Task: find the pressure that brings the volume per atom of Zr3HfO8 (P4/mmm) to 10.61 Å³ (tolerance 0.02 Å³). Method: PBEsol, program: VASP. Runs can be carried out at 0, 2.5, 5 and 7.5 GPa and at no other setting.

Starting at 5 GPa gives 10.57 Å³.
The current result is too low. It is known that pressure lowers the volume per atom. The search therefore moves to 0 GPa, which yields 10.77 Å³.
The target lies between the results at 0 GPa and 5 GPa, so the next run is at 2.5 GPa, between the two. It gives 10.67 Å³.
No setting meets the tolerance. The target 10.61 Å³ lies between the results for 2.5 GPa and 5 GPa, which are neighbours, but neither result is close enough. The closest is 5 GPa, with 10.57 Å³. A straight line between the two results reaches the target at about 4.0 GPa.